Finding the biaxial strain in the (111) plane that gives ThB12 (Fm-3m) the density we want

We run VASP with r2SCAN on ThB12 (Fm-3m) and change the biaxial strain in the (111) plane until the density lands on 5.368 g/cm³, within 0.020 g/cm³. We can only run calculations at -1.2, 0, +1.2 and +2.4 %, so those are the settings we have to work with.

Our first try is at 0 %, and it comes out at 5.475 g/cm³. Right now we are too high. Here the physics helps: stretching a crystal usually lowers its density. That points us to +1.2 %, which gives 5.361 g/cm³. This one lands close enough to 5.368 g/cm³, inside the tolerance, and the search ends. An interpolation between the runs gives about +1.13 % for exactly 5.368 g/cm³.